At which strain along [100] under uniaxial stress does the volume per atom of SrPb (Cmcm) reach 35.77 Å³, within 0.03 Å³? This is answered by calculations with PBEsol in VASP. Within this protocol, a run can be made at each of -1, 0, +1 and +2 %, and at no setting outside this list.

The first run, at 0 %, gives 35.41 Å³. So far the result is too low. It is known that stretching a crystal usually gives it more volume. The search therefore continues with +2 %, and the calculation returns 35.78 Å³. The result lies close enough to the target of 35.77 Å³, and the search stops after two runs. An exact value of 35.77 Å³ would, by interpolation, lie at about +1.95 %.